This search goes through 12 crystals of three elements to find one with an elastic constant C11 of 219.5 GPa within 7.0 GPa. The calculations use PET-OMat-S in UPET, one crystal at a time.

Previous calculations have established the volume per atom of each candidate. These values are collected here.

```
candidate  structure  volume per atom (Å³)
NaCu4Se4       P-3m1                  19.8
Al5Sb4As         R3m                  28.9
Ga3InSb4         R3m                  31.6
Co3IrRu3        P3m1                  12.8
NiIrSi4         R-3m                  14.5
NiRhPb4         I422                  22.6
InB6Sb7          R3m                  20.6
MnGa4Ir3       Im-3m                  13.9
Ge4SnPb         P3m1                  29.2
FeCo8Se8       Fm-3m                  16.2
LiAuI2           R3m                  34.0
Mo2SiC          R-3m                  12.9
```

Since earlier results for crystals of three elements show that a larger volume per atom mostly goes with a lower elastic constant C11, the volume per atom serves as a guide in this search.

For NaCu4Se4, the first crystal calculated, the result is 82.1 GPa. Since the value is too low, the next candidate is Co3IrRu3, with a smaller volume per atom of 12.8 Å³. Its result is 448.0 GPa. From a linear estimate through the last two results, the target lies near a volume per atom of 17.2 Å³. The closest remaining candidate is FeCo8Se8, at 16.2 Å³, which gives 156.9 GPa. A straight line through the last two results places the target at a volume per atom of about 15.5 Å³. The closest remaining candidate is NiIrSi4 (14.5 Å³), which gives 195.4 GPa. To bring the value up, we go to a smaller volume per atom. The candidate Mo2SiC, at 12.9 Å³, gives 248.4 GPa. Following a straight line through the last two results, the target should lie near a volume per atom of 13.8 Å³. The closest remaining candidate, MnGa4Ir3 at 13.9 Å³, gives 221.1 GPa. Since this is within the tolerance of the target, no further crystals need to be examined.